Tuning the mean nearest-neighbour distance of Si (diamond) through the biaxial strain in the (001) plane

The task was to set the biaxial strain in the (001) plane so that Si (diamond) had a mean nearest-neighbour distance of 2.372 Å, within 0.001 Å. Calculations with PBEsol in ABINIT 10.8.3 answered it. The answer had to come from runs at -1, 0, +1 and +2 %. Those were the only settings allowed.

The search began at 0 %, which gave 2.353 Å.

So far the result was too low. It is known that stretching a crystal usually moves its atoms apart. That pointed to +1 % as the next setting. The run gave 2.362 Å.

A straight line through the last two runs reached the target at about +2.1 %. The nearest available setting was +2 %. It gave 2.372 Å.

This lay within the tolerance of the target, so we stopped.